The exercise asked which of 8 crystals of three elements had a volume per atom of 24.29 Å³, within 0.40 Å³. The volume per atom was calculated with PBEsol in VASP, one candidate at a time.

The mean atomic mass of each candidate was already known and was listed in the table below.

```
candidate          mean atomic mass (u)
Li6SeS2 (I4/mmm)                  20.53
Ti3AlC (Pm-3m)                    36.52
LiGa2Ni (Heusler)                 51.27
Ta3VS10 (P-4)                     65.31
NaLi2H3 (P-3m1)                    6.65
Si2SnC (Pmm2)                     46.72
TaAgS3 (R3c)                      77.00
AgHg2N (P4/mmm)                  130.76
```

For crystals of three elements, earlier results indicated that a higher mean atomic mass mostly went with a larger volume per atom. We used this to choose among the candidates.

Starting with Li6SeS2, we found a volume per atom of 15.86 Å³. Since the value was below the target, the search moved to a higher mean atomic mass with TaAgS3, at 77.00 u, which gave 19.59 Å³. The value lay below the target, so the search moved to a higher mean atomic mass. For AgHg2N, with 130.76 u, the calculation gave 24.30 Å³. With the value inside the tolerance around the target of 24.29 Å³, this crystal was the answer, found after three runs.